At which pressure does the lattice parameter c of TiSi2 (Fddd) reach 8.41 Å, within 0.01 Å? PET-MAD-S 1.6 calculations in UPET answer this. No setting other than 0, 3, 6 and 12 GPa can be run.

At 0 GPa, the first result is 8.50 Å. So far the result is too high, and pressure usually shortens the lattice parameters. The search therefore moves to 6 GPa and obtains 8.41 Å. That meets the target 8.41 Å within the tolerance. Search complete after two runs.